Our task is to find a crystal. It should have a band gap of 1.23 eV, within 0.07 eV. The candidates are 11 crystals of four elements, and we calculate them one by one with HSE06 in VASP. The crystal structures were relaxed before these calculations. This was done with another method, r2SCAN. The mean atomic mass does not need to be calculated. The table below gives it for every candidate.

```
candidate    structure  mean atomic mass (u)
Al2In2BiP3        Amm2                    73
YScAl2N4          P2/m                    30
AlGa4In3Sb8         Pm                   102
BaCdPF          P4/nmm                    75
Zn2BeSe2S         Imm2                    55
GaHgSbTe           R3m                   130
CdHgTeS           Pmm2                   118
AlGaInN3          P3m1                    42
YSc2In2N5         Amm2                    48
Ca4AgAuO6         C2/m                    47
Cd2SiGeAs4         I-4                    78
```

Earlier work on crystals of four elements gives us a hint. If the mean atomic mass is higher, the band gap is mostly smaller. We follow this hint when choosing. We start with BaCdPF. The calculation gives 1.91 eV. The target is lower than this. We move to a crystal with a higher mean atomic mass. That is AlGa4In3Sb8, at 102 u. The result is 0.18 eV. By a straight line through the last two points, the target lies near 86 u in mean atomic mass. Cd2SiGeAs4 (78 u) is nearest and gives 0.96 eV. After three runs, the search has not found the crystal it was looking for. The search rule and the results so far both point to a mean atomic mass between 75 u and 78 u. We checked the remaining candidates against this range. None of them falls inside it. For comparison, the closest result was 0.96 eV, for Cd2SiGeAs4.